### Screening crystals that contain sulfur for a chosen minimum direct gap

To find the crystal among 15 crystals that contain sulfur whose minimum direct gap is 0.392 eV, within 0.090 eV, the candidates were calculated one by one with Quantum ESPRESSO at the revPBE level. Before these calculations, the structures of the crystals had been relaxed with a different method, PBEsol.

For each candidate, the mean atomic mass is already known, as shown in the table below.

| candidate | structure | mean atomic mass (u) |
|---|---|---|
| BaTiSO2 | P4/mmm | 50 |
| ZnS | wurtzite | 49 |
| ZnHgS2 | P3m1 | 83 |
| ZnCo2S4 | spinel | 44 |
| LiNbS3 | R3c | 39 |
| MgCdSeS | P3m1 | 62 |
| Zn2SeS | R3m | 60 |
| SnSeS | Cm | 77 |
| Ta2S5 | Pmmn | 75 |
| ZnS | zinc blende | 49 |
| Pb3SeS2 | I4/mmm | 127 |
| Mg6TeSeS4 | P3 | 40 |
| ZrS2 | Pbcn | 52 |
| CaSO4 | Cmcm | 23 |
| BaHfSO2 | P4/mmm | 76 |

The choice of candidates was guided by earlier results for crystals that contain sulfur, which show that those with a higher mean atomic mass mostly have a smaller minimum direct gap. Starting with BaHfSO2, the minimum direct gap comes out as 2.533 eV. This is too high, so the next candidate should have a higher mean atomic mass: Pb3SeS2, with a mean atomic mass of 127 u, which gives 0.348 eV. As this falls within the allowed deviation from 0.392 eV, this crystal is the one that was sought, and the search stopped here.